**Finding the biaxial strain in the (001) plane that gives Ti2PdIrSi4 (Pm) the in-plane stress we want**

We run MACE with MACE-MPA-0 on Ti2PdIrSi4 (Pm) and change the biaxial strain in the (001) plane until the in-plane stress lands on 4.35 GPa, within 0.50 GPa. We can only run calculations at -3, -1.5, +1.5 and +3 %, so those are the settings we have to work with.

Running first at −1.5 %, we get −2.52 GPa. Right now we are too low. Here the physics helps: more stretching needs more tensile stress. That points us to +3 %, which gives 4.44 GPa. This one lands close enough to 4.35 GPa, inside the tolerance, and the search ends. We can interpolate between the runs to find where exactly 4.35 GPa falls: at about +2.94 %.